## Finding the strain along [010] under uniaxial stress that gives W3MoO12 (Pmm2) a target mean nearest-neighbour distance

Runs with PBEsol in the unnamed plane-wave code are used to find the strain along [010] under uniaxial stress at which the mean nearest-neighbour distance of W3MoO12 (Pmm2) equals 1.8141 Å within 0.0008 Å. Calculations are available only at the following settings: -3, -1.5, 0, +1.5 and +3 %.

The first run, at -3 %, gives 1.8110 Å.

The value so far is too low. Since stretching a crystal usually moves its atoms apart, the next run moves to -1.5 %, which gives 1.8144 Å.

This lies within the tolerance of the target, so the search ends after two runs.